Finding the pressure at which Zr (hcp) reaches a given lattice parameter c

At what pressure does the lattice parameter c of Zr (hcp) reach 5.091 Å, within 0.003 Å? To be settled by LDA calculations in Quantum ESPRESSO. Calculations are limited to the settings 0, 2, 4 and 8 GPa.

First run at 4 GPa: 5.054 Å. The result is too low, and pressure usually shortens the lattice parameters. Moved to 2 GPa accordingly, which gives 5.072 Å. Drawing a straight line through the last two points puts the target near -0.1 GPa. The closest setting on offer is 0 GPa. Result: 5.091 Å. This is close enough to 5.091 Å, so the search ends here, after three runs.

Summary of the runs above, earliest first.

\begin{tabular}{lr}
\hline
pressure (GPa) & c (Å) \\
\hline
4 & 5.054 \\
2 & 5.072 \\
0 & 5.091 \\
\hline
\end{tabular}